We looked for a crystal with a change in volume per atom of 1.392 %, within 0.200 %, among 16 chlorine-doped crystals. Each candidate was calculated in turn with r2SCAN in VASP. For each candidate, the distance to the site's neighbours was available from previous calculations, as the table shows.

```
candidate,crystal structure,defect,mean distance to neighbours (Å)
Ca3CdO4,Cmmm,"Cl-doped, cell of 32 atoms",2.64
PtBiTe,P2_13,"Cl-doped, cell of 24 atoms",2.86
TiTaC2,R-3m,"Cl-doped, cell of 28 atoms",2.47
Zn6TeSe3S2,Pm,"Cl-doped, cell of 24 atoms",2.60
Hf2TiCN2,P3m1,"Cl-doped, cell of 24 atoms",2.46
Ti3CrN4,P4/mmm,"Cl-doped, cell of 32 atoms",2.39
Zn3CdTeS3,P3m1,"Cl-doped, cell of 32 atoms",2.70
Sr3Hf2TaO9,P4/mmm,"Cl-doped, cell of 30 atoms",2.44
GaAgSe2,I-42d,"Cl-doped, cell of 32 atoms",2.74
PbSe2,I4/mcm,"Cl-doped, cell of 24 atoms",2.96
TaNbN,P31m,"Cl-doped, cell of 27 atoms",2.34
CsAg2Br3,Cmcm,"Cl-doped, cell of 24 atoms",2.74
KNbO3,Amm2,"Cl-doped, cell of 40 atoms",2.50
Cs3TaO8,I-42m,"Cl-doped, cell of 24 atoms",2.45
Cd4Hg2Se5S,P3m1,"Cl-doped, cell of 36 atoms",2.91
In2O3,Pbcn,"Cl-doped, cell of 40 atoms",2.53
```

In choosing among the candidates, use was made of earlier results for chlorine-doped crystals: those with a larger distance to the site's neighbours had mostly shown a smaller change in volume per atom.

Starting with Cl-doped Ca3CdO4, the calculation gave 5.155 %. This was too high, so a crystal with a larger distance to the site's neighbours was taken next: Cl-doped Cd4Hg2Se5S, whose distance to the site's neighbours was 2.91 Å. It gave 1.296 %. This result met the target of 1.392 % within the tolerance, so the crystal sought had been identified after two runs.